Al2SeS (P-6m2): matching a target density by adjusting the pressure

Our aim is a density of 3.363 g/cm³ for Al2SeS (P-6m2), within 0.010 g/cm³. The setting to vary is the pressure, and each run is an LDA calculation in GPAW. Runs can be done at 0, 1, 2 and 4 GPa, but not at any setting in between or beyond.

Our starting point is 0 GPa, which gives 3.073 g/cm³. Physics helps here: pressure raises the density. As the current value is too low, we move to 1 GPa. The result is 3.166 g/cm³. From a straight line through the two latest results, the target should be reached at about 3.1 GPa. Running at 4 GPa, the nearest option, gives 3.358 g/cm³. This lies within the tolerance, and we stop here after three runs.